**Screening crystals that contain rhodium by maximum zone-centre phonon frequency without LO shift**

Among 14 crystals that contain rhodium, one with a maximum zone-centre phonon frequency without LO shift of 149.7 cm⁻¹ to within 8.0 cm⁻¹ is sought. Each candidate in turn is calculated with PBEsol in the unnamed code.

Previous calculations provide the mean nearest-neighbour distance for all candidates.

```
candidate,structure,mean nearest-neighbour distance (Å)
HfRhBi,half-Heusler,2.746
TiAl2Rh,P4/mmm,2.739
TiTaRhRu,P4mm,2.637
Al2NiRh,Heusler,2.537
NbAlRhMo,P4mm,2.663
Rh3Si2,P-3m1,2.398
Al3Rh,P6_3/mmc,2.495
HfRhSb,half-Heusler,2.697
YRh,CsCl type,2.930
Zr2Rh,I4/mcm,2.777
Rh7Sn,Fm-3m,2.714
Al2RhMo,P4/mmm,2.635
PtRhRu2,I4/mmm,2.675
TiMnRh2,Heusler,2.625
```

Earlier results for crystals that contain rhodium show that those with a larger mean nearest-neighbour distance mostly have a lower maximum zone-centre phonon frequency without LO shift. This relation guides the choice among the candidates. The first candidate is Al3Rh, whose maximum zone-centre phonon frequency without LO shift comes out as 386.9 cm⁻¹. Since the value is too high, YRh is chosen next for its larger mean nearest-neighbour distance of 2.930 Å. It yields 145.3 cm⁻¹. The search ends with YRh, whose value of 145.3 cm⁻¹ lies within the tolerance, after two runs.